For a set of 12 crystals of space group R-3 that contain tin, the task is to find one with a formation energy of -0.2833 eV/atom, within 0.0400 eV/atom. Candidates are calculated one by one with r2SCAN in GPAW. The mean atomic mass is already known for each candidate and is listed in the table below.

| candidate | mean atomic mass (u) |
|---|---|
| RbSn2P3O12 | 33.8 |
| RbSn2Sb3O12 | 48.9 |
| MnSnO3 | 44.3 |
| ZnSnO3 | 46.4 |
| LaSn2BiO6 | 68.1 |
| SnPbB2O6 | 44.4 |
| Zr3Hf3AlSn | 119.4 |
| CaSnO3 | 41.4 |
| BaSnB2O6 | 37.4 |
| LaTaSn2O6 | 65.3 |
| CoSnO3 | 45.1 |
| TaSn2BiO6 | 72.3 |

Among crystals of space group R-3 that contain tin, a higher mean atomic mass has mostly come with a higher formation energy in earlier results. The search used this to decide which candidate to try. For the first candidate, ZnSnO3, the result is -1.7257 eV/atom. This is too low, so a crystal with a higher mean atomic mass is next: Zr3Hf3AlSn, whose mean atomic mass is 119.4 u. It gives -0.2682 eV/atom. This crystal meets the target within the tolerance, which ended the search after two runs.